The question for Al4SnC2 (R3m) is which pressure puts its lattice parameter c at 33.9760 Å, allowing 0.0600 Å either way. We find out with PBE+D3(BJ) calculations in VASP 6.6.1. Calculations were possible only at 0, 2, 4 and 8 GPa.

The first run, at 0 GPa, gives 35.1313 Å. The value so far is too high. Since pressure usually shortens the lattice parameters, the next setting should lie on the side that corrects this, so we try 4 GPa, which gives 34.5061 Å. The straight line through the last two points meets the target at roughly 7.4 GPa. At 8 GPa, the closest available setting, the result is 33.9526 Å. Since the result now agrees with the target within the tolerance, no further runs are needed.